Runs with PBE in VASP 6.6.1 are used to locate the share of Si replaced by Sn at which the lattice parameter a of Si3GeO8 (P3) equals 5.428 Å, within 0.020 Å. Available settings for the runs: 0, 33.3, 66.7 and 100 %. No other values can be run.

Starting at 0 %, the result is 5.125 Å. The starting setting was the end of the available range, and its value was too low. The search can move in one direction only. Next: 33.3 %, giving 5.284 Å. Straight-line estimate: 63 %. Next run at the nearest available setting, 66.7 %. Result 5.433 Å. The target was 5.428 Å, and this result is within tolerance. Done.